# Solution: choosing among crystals of three elements by minimum direct gap

Here the candidates are 11 crystals of three elements, and the target is a minimum direct gap of 3.09 eV within 0.20 eV. We compute it with r2SCAN+D3(BJ)-ATM in the unnamed plane-wave code for one crystal at a time.

Earlier calculations give the formation energy of each candidate, as listed in the table below.

```
candidate	structure	formation energy (eV/atom)
H16C11S2	P-1	-0.12
ThSiO4	I4_1/amd	-3.65
TeH6C8	P2_1	0.02
Ge2CO6	C222	-1.36
Mg3CdTe4	P-4m2	-0.91
NaYO2	R-3m	-3.09
Ag3AsS4	Pmn2_1	-0.20
Mo4Te3Se5	Pm	-0.57
YCuO2	R-3m	-2.61
SrCa2As2	P-3m1	-1.42
HfTiO4	I4_1md	-3.54
```

What we know from crystals of three elements is that a higher formation energy tends to come with a smaller minimum direct gap. The choice of candidates follows from this.

We start with TeH6C8 and obtain 2.21 eV. With the value too low, the next choice is Mg3CdTe4, which has a lower formation energy of −0.91 eV/atom and gives 2.51 eV. A linear estimate from the last two points suggests a formation energy near −2.71 eV/atom. The closest remaining candidate is YCuO2, at −2.61 eV/atom, which gives 2.95 eV. The search ends here, since this is the crystal we wanted.